Here the task is to tune the share of Si replaced by Hf until the mean nearest-neighbour distance of TiSi3O8 (Immm) is 1.8797 Å, within 0.0100 Å. The runs are done with PBEsol in Quantum ESPRESSO 7.5. The settings you can choose from are 0, 33.3, 66.7 and 100 %, and nothing in between can be run.

At 100 %, the first calculation gives 2.0101 Å. With 33.3 %, the next run gives 1.8004 Å. This is the only direction left, because the first run used the last setting at one end of the range and its value was too high.

Drawing a straight line through the last two results, we expect the target at about 59 %. We run at the closest available setting, 66.7 %, and get 1.8778 Å. That meets the target of 1.8797 Å within the tolerance, and the search ends.